At which strain along the line at right angles to a shortest lattice vector under uniaxial stress does the effective hole mass of WMoO6 (single layer) come to 1.252 mₑ, within 0.005 mₑ? We find out with PBE in GPAW. We can run the calculation only at -2, -1, 0, +1 and +2 %.

We begin with 0 %. This gives 1.237 mₑ. This is below the target. We do not yet know the direction, so a second run at +2 % follows. It yields 1.295 mₑ. The results at 0 % and +2 % bracket the target. The next run, at +1 %, lies between them and yields 1.262 mₑ. The target of 1.252 mₑ sits between the results of 0 % and +1 %, two adjacent settings. Neither is close enough. So the search stops here. The nearer one is +1 %, which gives 1.262 mₑ. A straight line between them meets the target at about +0.6 %.